## Which of the crystals of space group C2/m that contain oxygen has the required refractive index

This search covers 9 crystals of space group C2/m that contain oxygen. The goal is a refractive index of 1.81 within 0.02, and candidates are calculated one after another using PBEsol in VASP. Earlier calculations give the following values of band gap for the candidates:

| candidate | band gap (eV) |
|---|---|
| YAl2Cu3O6 | 2.0 |
| La2YCu3O6 | 2.5 |
| Y2Ge2O7 | 4.0 |
| Li5SbO5 | 3.1 |
| VInO4 | 2.9 |
| Ta2CdO6 | 3.7 |
| Y2Si2O7 | 4.8 |
| Al2GaCu3O6 | 1.6 |
| KTlO | 1.1 |

Among crystals of space group C2/m that contain oxygen, a larger band gap has mostly gone with a lower refractive index in earlier results, and this guides which candidate to try next.

The calculation for Y2Ge2O7, our first candidate, returns 1.88.

Since the value is too high, the next choice is Y2Si2O7, whose band gap of 4.8 eV is larger. It yields 1.81.

That result is within the tolerance, so this crystal is the one sought.